### Finding a crystal with a set formation energy among crystals of space group R3c

Which of 10 crystals of space group R3c reaches a formation energy of -1.01 eV/atom, within 0.07 eV/atom? We answer this with PBE in VASP, calculating one candidate at a time. The table below shows the volume per atom of each candidate, as found in earlier calculations.

| candidate | volume per atom (Å³) |
|---|---|
| ScAlO3 | 10.035 |
| MgPbO3 | 12.553 |
| LiAgF3 | 13.207 |
| TiZnO3 | 10.636 |
| ScInO3 | 12.630 |
| KHgBr3 | 34.538 |
| NaTaO3 | 12.230 |
| FeSbO3 | 13.217 |
| NiBiO3 | 11.739 |
| ScGaO3 | 11.021 |

In earlier results, crystals of space group R3c whose volume per atom is larger mostly show a formation energy that is higher. The choice of candidates relies on this.

For LiAgF3, the first candidate, the calculation yields -1.83 eV/atom. Since the value is too low, we move to a larger volume per atom and calculate FeSbO3 (13.217 Å³), which yields -1.24 eV/atom. The result falls short of the target. We pick KHgBr3, with a larger volume per atom of 34.538 Å³, and obtain -1.02 eV/atom. That matches the target of -1.01 eV/atom within the tolerance, and the search ends after three runs.